Search over biaxial strain in the (110) plane for a target band gap of BaCaTi2O6 (Fm-3m)

The biaxial strain in the (110) plane giving a band gap of 3.105 eV ± 0.010 eV for BaCaTi2O6 (Fm-3m) is sought. Runs are made with HSEsol in the unnamed plane-wave code. Geometries: relaxed earlier with PBEsol. No settings other than 0, +1, +2 and +3 % can be run.

Starting at +1 %, a value of 3.196 eV is found.

Above target. To learn the direction, 0 % is tried next: 3.281 eV.

A straight line through the last two runs reaches the target at about +2.1 %. The nearest available setting, +2 %, gives 3.104 eV.

This falls within the tolerance, so no further settings were tried.